To find which of 12 crystals of space group Pmm2 comes within 20 cm⁻¹ of a maximum zone-centre phonon frequency without LO shift of 664 cm⁻¹, I ran PET-MAD-S 1.6 in UPET for one candidate at a time.

Previous calculations provide the bulk modulus for all candidates, as follows:

\begin{tabular}{lr}
\hline
candidate & bulk modulus (GPa) \\
\hline
Hg4TeSe3 & 43.5 \\
InCuAg2 & 91.8 \\
GaInSbP & 55.3 \\
TaW3Si3Ge & 196.1 \\
Sn5C3 & 93.5 \\
Zn2Cd2TeSe3 & 50.1 \\
ZrHfNb2N4 & 239.9 \\
AlGaPN & 123.6 \\
In2CuAg & 66.1 \\
ZrHf3CN3 & 218.4 \\
TaVP2 & 173.4 \\
GaIn3Sb4 & 43.7 \\
\hline
\end{tabular}

Earlier results for crystals of space group Pmm2 show that those with a higher bulk modulus mostly have a higher maximum zone-centre phonon frequency without LO shift. I used this to choose the candidates.

First candidate: InCuAg2, giving 177 cm⁻¹. The result is below the target, so I took ZrHfNb2N4, with a higher bulk modulus of 239.9 GPa. It gives 668 cm⁻¹. That meets the target of 664 cm⁻¹, and the search stops after two runs.